Determination of the biaxial strain in the (100) plane at which CoPtRuSi6 (Imm2) attains a specified volume per atom

A value of the biaxial strain in the (100) plane is sought for which CoPtRuSi6 (Imm2) has a volume per atom of 14.8 Å³, within 0.1 Å³. The volume per atom is calculated with PBE using VASP. Runs are limited to the following settings: -0.75, 0, +0.75 and +1.5 %.

The first run, at 0 %, gives 14.5 Å³. A value that is too low has been obtained up to this point. Given that stretching a crystal usually gives it more volume, the next run is made at +1.5 %. The result is 14.8 Å³. Agreement with the target within the tolerance is reached, and the search is closed, two runs having been made.